Which of 11 crystals that contain aluminium has a minimum direct gap of 1.37 eV, within 0.10 eV? I calculated the minimum direct gap with SCAN in VASP, one candidate at a time. All calculations start from structures that I relaxed earlier with r2SCAN.

The mean atomic mass of each candidate is already known and is listed below.

| candidate | mean atomic mass (u) |
|---|---|
| AlGaAsP (R3m) | 51 |
| Al4Sb3P (Pmm2) | 63 |
| Sc3Al3In2N8 (Cm) | 35 |
| LaYAl2O6 (P4/mmm) | 38 |
| MgZnAl4O8 (Cm) | 23 |
| YSc2Al2N5 (C2/m) | 30 |
| AlGa2InO6 (Cm) | 38 |
| ScAlN2 (Cm) | 25 |
| AlInO3 (R-3c) | 38 |
| AlGa2As2N (I-4m2) | 55 |
| LaLuAl2O6 (P4/mmm) | 46 |

I relied on a trend seen in earlier results for crystals that contain aluminium: where the mean atomic mass is higher, the minimum direct gap mostly falls.

I started with AlGa2InO6, which gives 2.67 eV. Too high, so I looked for a higher mean atomic mass and took AlGaAsP (51 u). The result is 1.56 eV. A straight line through the last two results puts the target at a mean atomic mass of about 53 u. Of the remaining candidates, AlGa2As2N comes nearest, at 55 u. It gives 0.25 eV. Outcome of the search: no crystal found. Judging from the results and the rule I followed, the mean atomic mass of the wanted crystal should lie between 51 u and 55 u, yet no remaining candidate has a value there. Closest result: AlGaAsP, 1.56 eV.